This page records a search for the biaxial strain in its plane at which the work function of MoSnS4 (single layer) comes to 6.00 eV, with a tolerance of 0.01 eV. All runs use PBE in VASP. The set of possible runs is fixed: -1, 0, +1 and +2 %.

We start at +2 %, which gives 6.05 eV. With the first run at the end of the available range and its result too high, the search can only move one way. Next is 0 %, which gives 5.96 eV. A linear estimate from the last two runs gives about +0.9 %. The nearest setting we can use is +1 %, and it yields 6.00 eV. The result lies within the tolerance, which ends the search after three runs.

The runs mentioned on this page are tabulated below in the sequence they were done.

```
strain (%)  work function (eV)
2                         6.05
0                         5.96
1                         6.00
```